A density of 9.77 g/cm³, within 0.07 g/cm³, is the target for a search among 9 crystals that contain iron. The calculations use PBEsol in VASP 6.6.1, one candidate after another.

For each candidate, the mean atomic mass is already available:

| candidate | mean atomic mass (u) |
|---|---|
| FeRu (R-3m) | 78 |
| FeCoNi2 (P4mm) | 58 |
| MnFeBiSbO6 (R3) | 54 |
| Fe3Ni5 (Pm) | 58 |
| FeCoCu (P3m1) | 59 |
| Fe3Ni8Ru (C2/m) | 62 |
| FeNi2Pd (Pmm2) | 70 |
| FeRu2Pb (Heusler) | 116 |
| Fe2PdRu (P4/mmm) | 80 |

Earlier results for crystals that contain iron show that those with a higher mean atomic mass mostly have a higher density. This guides the choice among the candidates. Starting with Fe3Ni5, the result is 8.95 g/cm³. To raise the result, a crystal with a higher mean atomic mass is taken: FeNi2Pd (Pmm2) (70 u). Its result is 9.85 g/cm³. A straight line through the two latest results gives about 69 u for the mean atomic mass. The nearest candidate left, Fe3Ni8Ru at 62 u, gives 9.37 g/cm³. The search ends without a match. From the results so far and the rule that guided the search, the wanted crystal should have a mean atomic mass between 62 u and 70 u, yet no untried candidate falls in that range. The closest result was 9.85 g/cm³, for FeNi2Pd (Pmm2).